**Finding the share of Zr replaced by Hf that gives BaZrO3 (cubic perovskite) a chosen density**

We want to know at which share of Zr replaced by Hf the density of BaZrO3 (cubic perovskite) reaches 6.730 g/cm³, within 0.080 g/cm³. We answer this with PBEsol calculations in VASP. Runs are available at 0, 25, 50 and 75 % and at no other settings.

The first run, at 50 %, gives 7.319 g/cm³.

The value lies above the target. One point does not show the direction of change, so we try 0 % next and get 6.240 g/cm³.

Fitting a straight line through the last two runs, we expect the target near 23 %. The closest setting available is 25 %, and there the result is 6.776 g/cm³.

With this result inside the tolerance, we stop after three runs.